Picking one of the crystals that contain niobium by its formation energy

The question here is which of 12 crystals that contain niobium has a formation energy of −2.96 eV/atom, within 0.10 eV/atom, where the formation energy is calculated with PBE in GPAW 26.7.0 one candidate at a time.

We start from the mean nearest-neighbour distance of each candidate, which earlier calculations provide, as shown in the following table.

| candidate | structure | mean nearest-neighbour distance (Å) |
|---|---|---|
| Nb3AlC2 | P6_3/mmc | 2.31 |
| YNbO4 | P2_1 | 2.01 |
| Zr2HfNbS8 | C222 | 2.50 |
| NbCuO3 | C2/m | 1.89 |
| TaNbVC2 | R3m | 2.15 |
| NbCoRuMo | Pmmm | 2.70 |
| YNbO4 | P2/c | 1.97 |
| Sr2TiNbO6 | I4/m | 2.14 |
| HfTa2NbV2C4 | Pc | 2.15 |
| NbVAsP | Imm2 | 2.50 |
| TiNbAlC | P-6m2 | 2.32 |
| Hf2NbN3 | P-3m1 | 2.24 |

Among crystals that contain niobium, a larger mean nearest-neighbour distance has mostly gone together with a higher formation energy in earlier results. We use this to choose the next candidate.

A first calculation for Hf2NbN3 gives a formation energy of −1.46 eV/atom. The target lies below this value. The next crystal should have a smaller mean nearest-neighbour distance, and YNbO4 (P2/c), at 1.97 Å, is chosen. Its result is −3.20 eV/atom. The linear estimate from the last two results is a mean nearest-neighbour distance of about 2.01 Å, so we take YNbO4 (P2_1), whose mean nearest-neighbour distance of 2.01 Å is nearest among those left. It gives −3.10 eV/atom. Below target. A candidate with a larger mean nearest-neighbour distance is taken: Sr2TiNbO6, mean nearest-neighbour distance = 2.14 Å, giving −3.01 eV/atom. With this result the search is complete, as this crystal is the one we set out to find.